The search covers 9 crystals of three elements. The goal is a maximum zone-centre phonon frequency without LO shift of 1164.6 cm⁻¹, within 20.0 cm⁻¹. Each candidate is calculated in turn with PBEsol in VASP 6.6.1. The table below gives the volume per atom of each candidate, taken from earlier calculations.

```
candidate  structure  volume per atom (Å³)
ZnAl2Se4         I-4                 23.57
CuBiO2        P2_1/m                 15.88
Mg5ZnSe6      P4/mmm                 19.92
Al2BP3          P3m1                 17.45
Si3CO8            C2                 11.75
AlCuRu2         Pmm2                 13.13
LiTlSe2        I-42d                 26.78
Al2TeC         P-4m2                 18.65
Hg3Te2Se       P-3m1                 25.72
```

In crystals of three elements, volume per atom and maximum zone-centre phonon frequency without LO shift mostly move in opposite directions, according to earlier results. So a larger volume per atom points to a lower maximum zone-centre phonon frequency without LO shift. This guides the choice.

The search starts with AlCuRu2. The result is 354.6 cm⁻¹.

The result lies below the target. Next is Si3CO8, with a smaller volume per atom of 11.75 Å³. It gives 1174.7 cm⁻¹.

This crystal is the one sought. No further candidates need checking.